# A wanted Young's modulus among crystals that contain lutetium

I look for a Young's modulus of 229 GPa, within 7 GPa, among 11 crystals that contain lutetium. Each candidate is calculated separately with MACE-MPA-0 in MACE 0.3.16.

From previous calculations, the candidates have the following mean nearest-neighbour distances:

| candidate | structure | mean nearest-neighbour distance (Å) |
|---|---|---|
| Lu3ScS4 | Pm-3m | 2.6803 |
| LuScTa2O8 | C2 | 1.9614 |
| LaLuO3 | C2/m | 2.2540 |
| GdLuIn2 | Heusler | 3.2537 |
| LuSc3AlN5 | R3m | 2.2260 |
| LuBi2 | Cmce | 3.1881 |
| LaLuSc2O6 | P-3m1 | 2.1195 |
| LuTaO4 | Pc | 1.9686 |
| EuLu3Cd2Hg2 | P-4m2 | 3.1871 |
| LuHf2NbO8 | Cmm2 | 2.0465 |
| LuNbSi2O8 | I-4m2 | 1.7288 |

Previous results for crystals that contain lutetium link mean nearest-neighbour distance and Young's modulus. Those with a larger mean nearest-neighbour distance mostly have a lower Young's modulus, and I choose on that basis.

The first calculation, for LuBi2, gives 50 GPa. That is below the target. Next is LaLuSc2O6, with a smaller mean nearest-neighbour distance of 2.1195 Å. Result: 161 GPa. Below target. The next choice is LuNbSi2O8, with a smaller mean nearest-neighbour distance of 1.7288 Å, giving 231 GPa. This crystal fits, which ends the search.